## Finding the strain along [0001] under uniaxial stress that gives Mg2ZnO3 (P-3m1) a chosen volume per atom

We want the volume per atom of Mg2ZnO3 (P-3m1) to come to 9.32 Å³, give or take 0.01 Å³, by changing the strain along [0001] under uniaxial stress. Each run is a calculation with rigid-ion Morse in LAMMPS 22 Jul 2025. Only the following settings are available for runs: -3, -2, -1 and 0 %.

The run at 0 % comes first and gives 9.37 Å³. The value so far is too high. Since stretching a crystal usually gives it more volume, the next setting should be -2 %. The run at -2 % gives 9.27 Å³. The linear estimate from the last two runs is about -1.0 %. The nearest setting we can use is -1 %, and it yields 9.32 Å³. That is within the tolerance, and the search is complete.